# A crystal with a given effective electron mass among crystals that contain antimony

We search 9 crystals that contain antimony for an effective electron mass of 0.43 mₑ, allowing 0.02 mₑ. One candidate at a time is calculated with PBE in SIESTA 5.4.2.

Previous calculations supply the minimum direct gap for all candidates. They are collected in the following table.

```
candidate   structure  minimum direct gap (eV)
K4ZnSbAs          R3m                    0.832
K2LiSb           Cmcm                    0.929
Li16Sb2N8O        R-3                    2.554
GaSbTe3            Cc                    0.640
Al2GaSb2As       Imm2                    0.468
Al4Sb2AsP         R3m                    0.449
Al6Sb2As3P         Cm                    1.046
Al2GaSb3        I-4m2                    0.616
Ba2TaSbO6         R-3                    1.973
```

Earlier results for crystals that contain antimony show that those with a larger minimum direct gap mostly have a larger effective electron mass. This guides the choice of the next candidate.

The calculation for Al2GaSb2As, the first candidate, gives 0.05 mₑ.

This is too low, so the next candidate has a larger minimum direct gap: Ba2TaSbO6, at 1.973 eV. It gives 0.44 mₑ.

The match is within the tolerance, so the search over crystals is complete.